### Searching crystals that contain cadmium for a specified volume per atom

The aim is to identify, among 15 crystals that contain cadmium, a crystal whose volume per atom is 30.1 Å³ within 0.6 Å³. Candidates are calculated sequentially with PET-MAD-S 1.6+D3(BJ), using UPET.

For each candidate, the mean atomic mass is known in advance. The values are as follows.

\begin{tabular}{lrr}
\hline
candidate & structure & mean atomic mass (u) \\
\hline
CdHgTeS & R3m & 118.16 \\
MgCd5S6 & Cm & 64.89 \\
MgCdTe2 & I-42d & 97.98 \\
MgCdI4 & P2\_1/m & 107.39 \\
Mg3CdS4 & Cm & 39.20 \\
ZnCd3Br2Cl6 & P3m1 & 64.59 \\
CdHgTeS & P3m1 & 118.16 \\
ZnCd2Te3 & C2 & 112.17 \\
Cd4SeS3 & P-43m & 78.10 \\
CdHgPCl & R3m & 94.86 \\
Cd3HgSe2S2 & Pm & 94.99 \\
CdHg3O4 & Pm & 97.27 \\
BaCd2SeC & P3m1 & 90.63 \\
ZnCdHg8S10 & C222 & 105.16 \\
ZnCdSiS4 & Imma & 47.73 \\
\hline
\end{tabular}

The selection relies on a trend seen in earlier results for crystals that contain cadmium: a higher mean atomic mass mostly accompanies a larger volume per atom. The first candidate is CdHg3O4, with a calculated volume per atom of 15.2 Å³. With the value too low, the next choice is CdHgTeS (P3m1), whose mean atomic mass of 118.16 u is higher. The calculation gives 29.9 Å³. The target of 30.1 Å³ is met by CdHgTeS (P3m1), which gives 29.9 Å³.